LDA calculations in GPAW 26.7.0, one candidate at a time, are used to find which of 8 films that contain yttrium reaches an ionisation energy of 7.560 eV within 0.100 eV. The underlying crystal structures were obtained by relaxation with PBE.

From earlier calculations, the candidates have the following band gaps:

```
candidate,crystal structure,film,band gap (eV)
YScInN3(110),–,"10 Å, Y at the surface",0.691
YTeF(100),P4/nmm,12.2 Å,0.932
YSc2InN4(110),–,"10 Å, In at the surface",0.368
Y2Te2O(11-20),P-6m2,8.0 Å,0.819
YSc2AlN4(110),–,"10 Å, Al at the surface",0.329
CsKY2F8(11-20),–,"8 Å, Cs at the surface",6.302
YNbO4(001),P2/c,8.0 Å,3.293
KYF4(11-20),–,"8 Å, K at the surface",6.314
```

Guided by earlier results, in which films that contain yttrium with a larger band gap mostly show a higher ionisation energy, the search proceeds accordingly.

YTeF(100) is tried first, with an ionisation energy of 4.850 eV. Too low. A larger band gap is needed, so KYF4(11-20) (band gap 6.314 eV) is calculated, giving 7.971 eV. From a straight line through the last two points, the target lies at a band gap near 5.605 eV. We calculate CsKY2F8(11-20) (6.302 eV) and obtain 7.692 eV. Since the value lies above the target, we turn to YNbO4(001), whose band gap is smaller at 3.293 eV. It gives 7.495 eV. This crystal meets the target of 7.560 eV, ending the search after four runs.